# Target band gap of MgHgS2 (Cm) and the corresponding thickness of a film with (010) faces

For MgHgS2 (Cm), the thickness of a film with (010) faces that brings the band gap to 2.63 eV within 0.03 eV was sought through calculations with HSE06 in the unnamed plane-wave code. Only the values 4.1, 6.2, 8.2 and 10.3 Å can be sampled in the calculations.

At 4.1 Å, the first calculation yielded 3.14 eV. Since the first run, at the outermost setting, gave too high a value, only one direction was left open. Accordingly, 6.2 Å was examined next, and 2.77 eV was obtained.

Since the last step approached the target without reaching it, the setting was moved further, to 8.2 Å, yielding 2.76 eV. Continuing in the same direction, a run was made at 10.3 Å, which yielded 2.62 eV. The target of 2.63 eV was thus met within the tolerance, and no further runs were made.